Matching a prescribed surface energy within a set of films that contain tin

Calculations with MACE-MPA-0 in MACE are used, one candidate at a time, to find which of 11 films that contain tin has a surface energy of 0.51 J/m² to within 0.05 J/m².

The table below lists the mean nearest-neighbour distance of each candidate, taken from earlier calculations.

\begin{tabular}{lrrr}
\hline
candidate & crystal structure & film & mean nearest-neighbour distance (Å) \\
\hline
Si2Ge2SnC(11-20) & P3m1 & 3.8 Å & 2.1271 \\
Ca2SnO4(100) & Pbam & 5.7 Å & 2.1314 \\
NaSn2As2(11-20) & R-3m & 4.1 Å & 2.6909 \\
CuAuSn2(010) & Imm2 & 10.7 Å & 2.6762 \\
ZnFeNiSn(110) & P4mm & 8.6 Å & 2.5510 \\
Sn5Sb(010) & Cm & 9.1 Å & 3.0126 \\
CuAu5Sn6(10-10) & P-3m1 & 11.4 Å & 2.7762 \\
Ni3Sn(100) & Pmmn & 8.5 Å & 2.5728 \\
Ba2Sn(010) & Pnma & 8.3 Å & 3.4385 \\
Sr2TiSnO6(100) & I4/m & 11.2 Å & 2.0659 \\
Si3SnC4(11-20) & P3m1 & 4.8 Å & 1.8611 \\
\hline
\end{tabular}

As earlier results for films that contain tin show, those with a larger mean nearest-neighbour distance tend to have a lower surface energy, which serves as a guide in choosing candidates.

Starting with Ca2SnO4(100), the calculation gives 1.52 J/m². Since the value is too high, a crystal with a larger mean nearest-neighbour distance is chosen next. This is Sn5Sb(010), with 3.0126 Å, and it gives 0.35 J/m². According to a linear estimate from the last two results, the target lies at a mean nearest-neighbour distance of about 2.8921 Å. Among those left, CuAu5Sn6(10-10) is nearest (2.7762 Å) and gives 0.50 J/m². The tolerance is satisfied, which identifies this crystal as the one the search was looking for.